Among 12 crystals of space group P3m1 that contain sulfur, which reaches a transverse speed of sound of 1.24 km/s to within 0.05 km/s? SevenNet calculations with SevenNet-0, one candidate at a time, will tell. The table gives the known mean atomic mass of every candidate.

```
candidate   mean atomic mass (u)
ScAgS2                     54.24
LiNbS2                     40.99
Zn7HgTe2S6                 69.11
Cd6SeS5                    76.14
Be3HgS4                    44.48
Mg5HgSe2S4                 50.69
Hg6SeS5                   120.23
Mg3HgSeS3                  56.08
Mg7HgTe2S6                 51.14
Hg3TeS2                   132.25
Zn2CdHgS4                  71.50
Mg3TeSeS                   51.92
```

Earlier results for crystals of space group P3m1 that contain sulfur show that those with a higher mean atomic mass mostly have a lower transverse speed of sound. This guides the choice of candidates.

We start with Cd6SeS5 and obtain 1.60 km/s. Too high, so next comes a crystal with a higher mean atomic mass: Hg6SeS5, at 120.23 u. It gives 1.27 km/s. The crystal fits the target 1.24 km/s. The search is finished.